Among 10 crystals of two elements, one with a longitudinal speed of sound of 4.973 km/s, within 0.200 km/s, is wanted. The calculations are done with revPBE in GPAW, candidate by candidate. Before the search begins, the mean atomic mass is known for every candidate. The table lists these values.

| candidate | mean atomic mass (u) |
|---|---|
| ScSb (rock salt) | 83.4 |
| SiGe7 (P-43m) | 67.1 |
| AlN (zinc blende) | 20.5 |
| InAs (zinc blende) | 94.9 |
| Si5Ge3 (P-43m) | 44.8 |
| MgTe (wurtzite) | 76.0 |
| PbTe (rock salt) | 167.4 |
| MgO (wurtzite) | 20.2 |
| PbSe (rock salt) | 143.1 |
| ScBi (rock salt) | 127.0 |

In earlier results for crystals of two elements, the mean atomic mass and the longitudinal speed of sound mostly move in opposite directions, so a higher mean atomic mass points to a lower longitudinal speed of sound. This guides the choice. For ScSb, the first candidate, the calculated longitudinal speed of sound is 4.518 km/s. That is too low. Moving to a lower mean atomic mass, we take MgTe, whose mean atomic mass is 76.0 u. Its result is 3.686 km/s. Against the rule of thumb, MgTe took us further from the target. The mean atomic mass is clearly not the only factor, so the search continues. Since the result is below the target, we look for a lower mean atomic mass. SiGe7, at 67.1 u, gives 4.953 km/s. That is close enough to 4.973 km/s, and the search among the crystals is complete.